Tuning the mean nearest-neighbour distance of WMo3S8 (single layer) by strain along a shortest lattice vector under uniaxial stress

Calculations with PET-MAD-S 1.6 in UPET 0.3.1 are used to determine the strain along a shortest lattice vector under uniaxial stress at which WMo3S8 (single layer) has a mean nearest-neighbour distance of 2.4008 Å, within 0.0006 Å. Because the runs were restricted to 0, +1.5, +3 and +4.5 %, intermediate settings are not considered here.

Starting at +1.5 %, the calculation returns 2.4044 Å. A second run at +3 % serves to find the direction, as the first value is too high. This run yields 2.4004 Å. In total two runs were needed, as this result falls within the tolerance.